Among 12 crystals of space group R-3m that contain molybdenum, we seek one whose density is 15.7 g/cm³ within 0.5 g/cm³, calculating candidates one by one with PBEsol in the unnamed code.

The table gives the known mean atomic mass of every candidate.

| candidate | mean atomic mass (u) |
|---|---|
| Nb4MoN5 | 53.8 |
| WMo | 139.9 |
| V3Mo2 | 68.9 |
| Cs4MoPbCl12 | 70.0 |
| ZrMoGe2 | 83.1 |
| K4MoPbCl12 | 49.2 |
| W4Mo | 166.3 |
| VMoC2 | 42.7 |
| MoGeO2 | 50.1 |
| ZrMoSi2 | 60.8 |
| Rb4MoPbCl12 | 59.5 |
| W3Mo2 | 148.7 |

Among crystals of space group R-3m that contain molybdenum, a higher mean atomic mass mostly goes with a higher density, according to earlier results. The search uses this trend to pick the next candidate.

W4Mo comes first and gives 17.7 g/cm³. A value that is too high calls for a lower mean atomic mass, so WMo, whose mean atomic mass is 139.9 u, is calculated next, giving 14.6 g/cm³. Following a straight line through the two latest results, the target lies at a mean atomic mass near 149.3 u, so W3Mo2 (148.7 u), the nearest remaining candidate, is tried and gives 15.9 g/cm³. The search therefore ends here, with this crystal as the one sought.